To find which of 10 crystals of space group P4/mmm that contain sulfur reaches a maximum zone-centre phonon frequency without LO shift of 168.36 cm⁻¹ (within 9.00 cm⁻¹), candidates were run one by one with PBE in GPAW.

For guidance, the table gives the already known mean atomic mass of every candidate.

<table>
<tr><th>candidate</th><th>mean atomic mass (u)</th></tr>
<tr><td>CdPbS2</td><td>95.93</td></tr>
<tr><td>CaTiSO2</td><td>30.40</td></tr>
<tr><td>InTlSeS</td><td>107.56</td></tr>
<tr><td>Ge2SeS</td><td>64.07</td></tr>
<tr><td>NaBiS2</td><td>74.02</td></tr>
<tr><td>MgCdS2</td><td>50.21</td></tr>
<tr><td>TiPbSO2</td><td>63.83</td></tr>
<tr><td>GePb3S4</td><td>102.81</td></tr>
<tr><td>YPbPS</td><td>89.78</td></tr>
<tr><td>Cd2SeS</td><td>83.96</td></tr>
</table>

Within crystals of space group P4/mmm that contain sulfur, the mean atomic mass and the maximum zone-centre phonon frequency without LO shift have tended to move in opposite directions: those with a higher mean atomic mass mostly have a lower maximum zone-centre phonon frequency without LO shift. This informs the choice.

Run 1: MgCdS2, with 262.22 cm⁻¹.

Next, NaBiS2, picked for its higher mean atomic mass of 74.02 u because the last value was too high. It returns 251.94 cm⁻¹.

With the result too high, the search moves to CdPbS2, whose mean atomic mass is 95.93 u, a higher value. It yields 173.45 cm⁻¹.

Target of 168.36 cm⁻¹ met. This crystal is the one the search was after.